The task is to find, among 12 point defects in crystals that contain aluminium, one whose change in volume per atom is 6.96 % to within 0.07 %. Each candidate is calculated in turn with GFN1-xTB in tblite 0.8.0. For each candidate, the distance to the site's neighbours is known from previous calculations. We list these values first.

| candidate | crystal structure | defect | mean distance to neighbours (Å) |
|---|---|---|---|
| AlGa2In3P6 | P3m1 | Si-doped, cell of 36 atoms | 2.30 |
| AlGa3O6 | R3 | Si-doped, cell of 40 atoms | 1.86 |
| Al2Ga3As5 | R3m | P-doped, cell of 30 atoms | 2.45 |
| Al4AsP3 | Amm2 | S-doped, cell of 48 atoms | 2.42 |
| Al2GaIn2P5 | R3m | S-doped, cell of 30 atoms | 2.50 |
| AlGa2InP4 | P-42m | Hg-doped, cell of 32 atoms | 2.62 |
| AlGa4As5 | Imm2 | Sn-doped, cell of 30 atoms | 2.70 |
| Al4GaAs5 | Cm | 25% Cd | 2.76 |
| AlGa5As6 | P3m1 | Hg-doped, cell of 36 atoms | 2.70 |
| AlInAs2 | R3m | 25% Cd | 2.72 |
| Ga3AlAs4 | Amm2 | 16.7% Ge | 2.57 |
| AlInAsP | R3m | Ge-doped, +3% biaxial strain in the (0001) plane, cell of 28 atoms | 2.58 |

For point defects in crystals that contain aluminium, earlier results give a useful rule: the distance to the site's neighbours and the change in volume per atom mostly rise together, so a larger distance to the site's neighbours points to a larger change in volume per atom. We let this guide the search. The search starts at P-doped Al2Ga3As5, and the change in volume per atom we obtain is −0.52 %. To bring the result up, we pick a crystal with a larger distance to the site's neighbours, namely AlInAs2 with 25% Cd at 2.72 Å. The calculation gives 1.18 %. That is too low, so we turn to a crystal with a larger distance to the site's neighbours: Al4GaAs5 with 25% Cd, with 2.76 Å. It gives 6.98 %. This crystal is the one we were looking for, since its result lies within the tolerance of the target.